**Screening point defects in crystals that contain antimony by change in volume per atom**

Using SevenNet with SevenNet-0, the change in volume per atom is calculated for one candidate at a time, to find which of 11 point defects in crystals that contain antimony has a value of 2.8 %, within 0.2 %.

From previous calculations, the distance to the site's neighbours is known for all of the candidates. These values are collected in the table.

\begin{tabular}{lrrr}
\hline
candidate & crystal structure & defect & mean distance to neighbours (Å) \\
\hline
AlIn2SbP2 & Imm2 & Ge-doped, cell of 30 atoms & 2.5632 \\
Cs3Sb2Br9 & P-3m1 & 25\% Mg & 2.7621 \\
In2SbAs & P3m1 & 25\% Zn & 2.6205 \\
AlSb & Cmc2\_1 & 25\% Te, +0.5\% biaxial strain in the (11-20) plane & 2.7639 \\
Ga4SbAsP2 & R3m & Se-doped, cell of 32 atoms & 2.5349 \\
Na2Zn2SbAs & P4mm & 12.5\% Li & 2.7323 \\
SrCu2Sb2 & P4/nmm & 12.5\% Au & 2.8697 \\
AlIn3SbAsP2 & Pm & 16.7\% Zn & 2.5343 \\
Ga2SbP & R3m & Ge-doped, cell of 32 atoms & 2.5772 \\
GaIn2SbAs2 & P3m1 & Te-doped, cell of 24 atoms & 2.9131 \\
NiSb & NiAs type & 6.25\% Fe & 2.5856 \\
\hline
\end{tabular}

Among point defects in crystals that contain antimony, a larger distance to the site's neighbours has mostly been found together with a larger change in volume per atom in earlier results, so this helped decide which candidate to try next. For the first candidate, Na2Zn2SbAs with 12.5% Li, the calculated change in volume per atom is -0.1 %. The value is too low. The next choice is therefore SrCu2Sb2 with 12.5% Au, which has a larger distance to the site's neighbours of 2.8697 Å, and its result is 2.2 %. A straight line through the two latest results points to a distance to the site's neighbours near 2.9055 Å. The remaining candidate closest to this is Te-doped GaIn2SbAs2 (2.9131 Å). The calculation yields 2.8 %. This result is close enough to the target of 2.8 %, so the search ends with this crystal after three runs.